Density of TaNbP2 (Cm) as a function of pressure

Calculations with PET-MAD-S 1.6 in UPET 0.3.1 are used to find the pressure at which TaNbP2 (Cm) attains a density of 9.103 g/cm³, to within 0.030 g/cm³. Runs can be carried out at 0, 3, 6 and 12 GPa, and at no other setting.

The search begins at 0 GPa, where the result is 8.796 g/cm³. It is known that pressure raises the density. As the result so far is too low, the search moves to 3 GPa, where the value is 8.953 g/cm³. Following a straight line through the two latest results leads to about 5.9 GPa. The nearest setting, 6 GPa, produces 9.102 g/cm³. With 9.102 g/cm³ at 6 GPa, the target of 9.103 g/cm³ is reached after three runs.

The following table gives all runs in the order in which they were carried out.

<table>
<tr><th>pressure (GPa)</th><th>density (g/cm³)</th></tr>
<tr><td>0</td><td>8.796</td></tr>
<tr><td>3</td><td>8.953</td></tr>
<tr><td>6</td><td>9.102</td></tr>
</table>